At which pressure does the density of Fe2NiRu (P4/mmm) reach 10.13 g/cm³, within 0.05 g/cm³? Calculations with PBE in the unnamed code should answer this. Keep in mind that runs are restricted to 0, 5, 10, 15 and 20 GPa.

We start at 0 GPa and get 9.11 g/cm³.

So far the result is too low. We know that pressure raises the density. That points to 10 GPa, which gives 9.73 g/cm³.

A straight line through the last two runs reaches the target at about 16.5 GPa. The nearest available setting is 15 GPa, which gives 9.93 g/cm³.

Going by a straight line through the last two results, the target should be near 20.0 GPa. At 20 GPa, the nearest setting, we get 10.11 g/cm³.

That is within the tolerance, so the search stops here.